This section determines the biaxial strain in the (100) plane that brings the density of Ti2NiIrSi2 (Pmn2_1) to 8.015 g/cm³ within 0.020 g/cm³. The calculations use r2SCAN in VASP. The setting must come from the list -3, -1.5, 0, +1.5 and +3 %, as these are the only values at which a run is possible.

We begin at 0 % and obtain 8.078 g/cm³. The value so far is too high. Since stretching a crystal usually lowers its density, the next run moves to +1.5 %, which gives 7.963 g/cm³. The target 8.015 g/cm³ falls between the results for 0 % and +1.5 %, which neighbour each other among the settings. Since neither result lies within the tolerance, the search ends with +1.5 % as the closest setting, at 7.963 g/cm³. A straight line between the two results reaches the target near +0.8 %.